Finding a target minimum direct gap among crystals of space group P3m1 that contain sulfur

Calculations with PBE in GPAW are used to identify which of 16 crystals of space group P3m1 that contain sulfur reaches a minimum direct gap of 0.79 eV, within 0.07 eV, by taking the candidates one at a time. It should be kept in mind that the geometries come from a prior relaxation with PBEsol.

Each candidate's mean atomic mass, known beforehand, appears in the table that follows.

| candidate | mean atomic mass (u) |
|---|---|
| Mg2SeS | 39.91 |
| Hg2Pb2SeS3 | 123.84 |
| Zn6SeS5 | 52.63 |
| Mg5Cd3S8 | 44.70 |
| Zn2CdSeS2 | 64.38 |
| MgCd5S6 | 64.89 |
| MgPbS2 | 73.91 |
| Mg4CdS5 | 36.99 |
| Zn3Be3Se5S | 54.17 |
| Pb4TeSe2S | 143.30 |
| Mg3Zn2CdS6 | 42.37 |
| Zn4TeSe2S | 72.39 |
| Ge3TeSeS | 76.09 |
| AgSbSO | 69.42 |
| YAuSO | 83.48 |
| Zn2Cd2Te2SeS | 90.23 |

The choice of candidates is guided by what earlier results show for crystals of space group P3m1 that contain sulfur, namely that those with a higher mean atomic mass mostly have a smaller minimum direct gap.

Taking Ge3TeSeS first, we obtain 0.39 eV. Being below the target, the result points toward a lower mean atomic mass, so we calculate Zn2CdSeS2 (64.38 u) and find 0.75 eV. With that, the search is over, since this crystal matches the target within the tolerance after two runs.